Which of 12 crystals that contain selenium has an effective electron mass of 0.42 mₑ, within 0.03 mₑ? The effective electron mass is calculated with SCAN in VASP, one candidate at a time. From earlier calculations, each candidate has a known band gap:

| candidate | structure | band gap (eV) |
|---|---|---|
| Cd4Te3Se | P3m1 | 0.67 |
| Ge2SeSO6 | Pm | 3.15 |
| Mg3SeS2 | P-6m2 | 2.58 |
| Ca3SeS2 | P-6m2 | 2.32 |
| MgCd2Se3 | Imm2 | 1.63 |
| CaMg2Se3 | P-3m1 | 2.88 |
| Cd4TeSe2S | Pm | 0.61 |
| CdSe | zinc blende | 0.92 |
| TiGeSn2Se4S4 | C2 | 1.29 |
| PbSe | rock salt | 0.57 |
| La2HSeSF | P3m1 | 2.34 |
| Sr2SeSO6 | Pm | 4.26 |

Earlier results for crystals that contain selenium show that those with a larger band gap mostly have a larger effective electron mass. This guides the choice.

1. Starting with Ge2SeSO6 gives 0.74 mₑ.
2. Too high. Turning to a smaller band gap, the next candidate is MgCd2Se3 (1.63 eV), which gives 0.14 mₑ.
3. Drawing a straight line through the last two points suggests a band gap of roughly 2.34 eV, so La2HSeSF (2.34 eV) is next. It gives 0.44 mₑ.

With a result matching 0.42 mₑ, this crystal is the one looked for. It took three runs.